The task is to find the biaxial strain in the (001) plane at which LuTa2InO8 (P2) has a band gap of 4.202 eV. A result within 0.004 eV counts. We use r2SCAN in VASP 6.6.1. The answer must come from the settings we can actually run. Those are -1.5, 0, +1.5 and +3 %, and only those.

We begin with a run at 0 %. It returns 4.190 eV. Too low. We need a second point to see which way the value moves. At +1.5 % it is 4.153 eV.

That step made things worse. We switch to the other side and test -1.5 %. It returns 4.212 eV. None of the settings gives a result within the tolerance. The target of 4.202 eV is bracketed by the neighbours -1.5 % and 0 %. Of these, -1.5 % comes closest, with 4.212 eV. If we join the two results by a straight line, the target sits at about -0.8 %.